Calculations with r2SCAN in VASP are used to find at which share of Al replaced by Ga the mean nearest-neighbour distance of Al (fcc) comes to 2.8899 Å, within 0.0060 Å. Runs could be performed at 0, 12.5, 50, 75 and 100 % and at no other settings.

To begin with, a run at 12.5 % gives 2.8256 Å. Too low as it stands, the result leaves the direction open, so the next run is placed at 0 %. It gives 2.8194 Å. The last step went the wrong way, so the next run is at 50 %, on the other side. It gives 2.8288 Å. The last step went the right way but not far enough, so the next run is at 75 %, further on. It gives 2.8908 Å. The result falls within the tolerance, which concluded the search. For exactly 2.8899 Å, interpolation between the runs suggests about 74.6 %.

Below, each of the runs described in this section is listed in the order in which it was made.

```
share replaced (%),mean nearest-neighbour distance (Å)
12.5,2.8256
0,2.8194
50,2.8288
75,2.8908
```